## Which biaxial strain in the (0001) plane brings the volume per atom of Fe2Co7Ni (P3m1) to a set value

At which biaxial strain in the (0001) plane does Fe2Co7Ni (P3m1) have a volume per atom of 11.403 Å³, within 0.030 Å³? To find out, we run MEAM calculations in LAMMPS 22 Jul 2025 at several settings. Here the available settings are 0, +1.5, +3 and +4.5 %, and results exist for no others.

Starting at 0 %, the result is 11.183 Å³. We know that stretching a crystal usually gives it more volume. With the value so far too low, this tells us to continue with +3 %, and that run yields 11.595 Å³. The linear estimate from the last two runs is about +1.6 %, so the next run is at the nearest available setting, +1.5 %. It gives 11.390 Å³. Since this lies within the tolerance of the target value, we stop here, having made three runs in total.

For reference, all of these runs are collected in the following table in the order they were made.

```
strain (%)  volume per atom (Å³)
0                         11.183
3                         11.595
1.5                       11.390
```